### A crystal with the wanted minimum direct gap among crystals of four elements

Goal: find which of 9 crystals of four elements has a minimum direct gap of 1.483 eV, within 0.050 eV. Candidates are calculated one at a time with r2SCAN in VASP. Relaxation of the structures was done earlier, with PBE+D3(BJ). The mean atomic mass of each candidate is already known:

| candidate | structure | mean atomic mass (u) |
|---|---|---|
| ZrHfSe2S2 | P3m1 | 82.0 |
| Sc2Bi2Te3Se3 | Cm | 112.8 |
| AlCuBr2Cl2 | Cm | 53.5 |
| LiInPBr | R3m | 58.2 |
| ZnCdSnO3 | P4mm | 57.4 |
| WMoTeS3 | P3m1 | 83.9 |
| LiInPCl | R3m | 47.0 |
| GaIn3Te2Se2 | P3m1 | 103.4 |
| W2Mo2SeS7 | Pm | 71.9 |

For crystals of four elements, earlier results link a higher mean atomic mass mostly to a smaller minimum direct gap. The next candidate is chosen accordingly.

The first candidate is Sc2Bi2Te3Se3, with a minimum direct gap of 0.632 eV. Too low. We move to a lower mean atomic mass and take W2Mo2SeS7 (71.9 u), which gives 1.581 eV. A linear estimate from the last two results places the target near a mean atomic mass of 76.1 u. The closest remaining candidate is ZrHfSe2S2, at 82.0 u, which gives 1.498 eV. That matches the target of 1.483 eV, so this crystal is the one sought. The search ends after three runs.